**Screening of films with (100) faces that contain oxygen for a chosen value of the electron affinity**

Which of 8 films with (100) faces that contain oxygen reaches an electron affinity of 3.909 eV within 0.100 eV? I address this with MS2 calculations in VASP, one candidate after another. All structures were relaxed with PBE prior to the calculations reported here. Earlier calculations give the band gap for each candidate, as summarised below.

| candidate | crystal structure | film | band gap (eV) |
|---|---|---|---|
| YTaO4(100) | I-4m2 | 8.0 Å | 3.716 |
| Al2O3(100) | C2/m | 17.4 Å | 4.628 |
| SiO2(100) | rutile | 10.6 Å | 5.053 |
| NaTaO3(100) | Cmcm | 3.6 Å | 3.151 |
| SnO2(100) | rutile | 12.1 Å | 1.637 |
| ZnSnO3(100) | C2/m | 10.4 Å | 1.745 |
| ZrTiO4(100) | I-4m2 | 5.9 Å | 2.891 |
| GeSnO4(100) | P-42_1m | 9.3 Å | 1.800 |

I guide the selection by a trend seen in earlier results for films with (100) faces that contain oxygen: a larger band gap mostly comes with a smaller electron affinity. I begin with YTaO4(100) and find an electron affinity of 2.972 eV. With the result below the target, I move to ZrTiO4(100), whose band gap of 2.891 eV is smaller. The calculation gives 3.876 eV. This crystal matches the target of 3.909 eV within the tolerance, so it is the one I was looking for. The search took two runs.